# Target lattice parameter a of H2C6S2I2O (P-1) by varying the pressure

At which pressure does the lattice parameter a of H2C6S2I2O (P-1) reach 6.57 Å, within 0.02 Å? Calculations with PET-MAD-S 1.6+D3(BJ) in UPET 0.3.1 answer this. Runs are available only at 0, 1.5, 3 and 4.5 GPa.

The first run, at 1.5 GPa, gives 6.67 Å. 4.5 GPa is run next, because the value is too high and pressure usually shortens the lattice parameters. It gives 6.47 Å.

From a straight line through the last two runs, the estimate is 3.0 GPa. The run at 3 GPa, nearest to it, gives 6.56 Å. The result is within tolerance, which ends the search after three runs.